A search of crystals of two elements for a chosen transverse speed of sound

This entry searches 11 crystals of two elements for one whose transverse speed of sound is 1.7 km/s to within 0.1 km/s. Candidates are calculated one after another with PBEsol, using VASP. For each candidate the volume per atom is already known from earlier calculations, and these values are collected in the following table.

| candidate | structure | volume per atom (Å³) |
|---|---|---|
| TiS2 | I-42d | 24.08 |
| Ti3Ni2 | P-3m1 | 14.80 |
| HgS | zinc blende | 25.53 |
| WSi | Cmmm | 14.25 |
| HfO2 | I4_1/amd | 13.76 |
| GaN | R-3m | 11.86 |
| TiO2 | P3_121 | 19.70 |
| TiMo2 | I4/mmm | 15.32 |
| TaN | rock salt | 10.50 |
| RuC2 | Pmmn | 9.23 |
| Si7Sn | Pmm2 | 21.56 |

Within crystals of two elements, previous results suggest that a larger volume per atom usually comes with a lower transverse speed of sound, so the volume per atom serves as a guide. Starting with TiMo2, the calculation gives 3.3 km/s. The value is too high, which points to a larger volume per atom. The next choice, TiS2 at 24.08 Å³, yields 1.9 km/s. A straight line through the last two results puts the target at a volume per atom of about 25.33 Å³. Of the candidates left, HgS comes nearest, at 25.53 Å³, and gives 1.4 km/s. The search ends here without a match. Taken together, the results so far and the rule that guided the search place the volume per atom of the wanted crystal between 24.08 Å³ and 25.53 Å³, yet none of the untried candidates falls in that range. The closest value found was that of TiS2, at 1.9 km/s.